Which of the crystals that contain sulfur has the wanted Young's modulus

I was looking for one among 10 crystals that contain sulfur with a Young's modulus of 37.7 GPa, to within 2.0 GPa. Each candidate was calculated in turn in MACE using MACE-MPA-0+D3(BJ). Earlier calculations had given the formation energy for every candidate, listed below.

```
candidate          formation energy (eV/atom)
Be4CdTe4S (Imm2)                      -0.4064
Ge2SnS2O4 (P1)                        -1.2632
Sb4Te3S3 (C2/m)                       -0.2037
CuAgS (Cmcm)                          -0.1051
Al2SeS (P-6m2)                        -0.7681
Mg2ZnTe2S (P3m1)                      -0.7247
In2SeS (R3m)                          -0.5456
GaIn3Te2S2 (P3m1)                     -0.3900
W2MoSe2S4 (Cm)                        -0.8443
YBiS2O (P4/nmm)                       -1.8915
```

For crystals that contain sulfur, a higher formation energy had mostly gone with a lower Young's modulus in earlier results. I chose candidates with that in mind.

1. The first candidate was CuAgS, and its Young's modulus came out as 27.5 GPa.
2. Since the value was too low, I went for Sb4Te3S3, with a lower formation energy of -0.2037 eV/atom. It came out at 31.0 GPa.
3. That was too low, so I took a crystal with a lower formation energy next: GaIn3Te2S2, with a formation energy of -0.3900 eV/atom. It gave 27.9 GPa.
4. The step to GaIn3Te2S2 led away from the target, against expectation, so the formation energy did not tell the whole story. The search continued. Since the value was too low, I went for In2SeS, with a lower formation energy of -0.5456 eV/atom. It came out at 38.9 GPa.

That was within the tolerance of the target, so this crystal was the one I was looking for.